At what strain along [1-100] under uniaxial stress is the transverse strain of Ta2N (P-31m) equal to 0.4 %, within 0.1 %? PBEsol calculations in the unnamed plane-wave code give the answer. Runs are possible only at the following settings: -2.4, -1.2, +1.2 and +2.4 %.

First run: +1.2 %, result -0.3 %. The value so far is too low. Since a crystal that is stretched in one direction usually shrinks across it, the next setting is -1.2 %. It gives 0.4 %. Close enough to the target. Search finished after two runs.